Which of 11 crystals that contain titanium has a volume per atom of 24.54 Å³, within 0.30 Å³? Volume per atom is calculated for one candidate at a time with PBE+D3(BJ) in GPAW. The candidates and their known mean atomic mass:

```json
[
  {"candidate": "Hf3Ti2Te4Se6", "structure": "P3m1", "mean atomic mass (u)": 107.7},
  {"candidate": "ZrHfTiSnS8", "structure": "P2/m", "mean atomic mass (u)": 57.7},
  {"candidate": "TiSn3Se5S3", "structure": "Pm", "mean atomic mass (u)": 74.6},
  {"candidate": "TiSnSe2S2", "structure": "C2/m", "mean atomic mass (u)": 64.8},
  {"candidate": "TiAsCl", "structure": "P3m1", "mean atomic mass (u)": 52.7},
  {"candidate": "HfTiF8", "structure": "P2", "mean atomic mass (u)": 37.8},
  {"candidate": "Ti3TaSe8", "structure": "P-3m1", "mean atomic mass (u)": 79.7},
  {"candidate": "Hf2Ti2Br3N4Cl", "structure": "Pm", "mean atomic mass (u)": 65.3},
  {"candidate": "TiSnI8", "structure": "P2", "mean atomic mass (u)": 118.2},
  {"candidate": "TiMoSeS3", "structure": "P3m1", "mean atomic mass (u)": 53.2},
  {"candidate": "TiSnS4", "structure": "C2/m", "mean atomic mass (u)": 49.1}
]
```

Earlier results for crystals that contain titanium show that those with a higher mean atomic mass mostly have a larger volume per atom. This guides the choice of candidates.

The search starts with Ti3TaSe8, which gives 20.58 Å³. The result falls short of the target. The next choice, Hf3Ti2Te4Se6, has a higher mean atomic mass of 107.7 u and gives 24.60 Å³. Search complete: this crystal meets 24.54 Å³.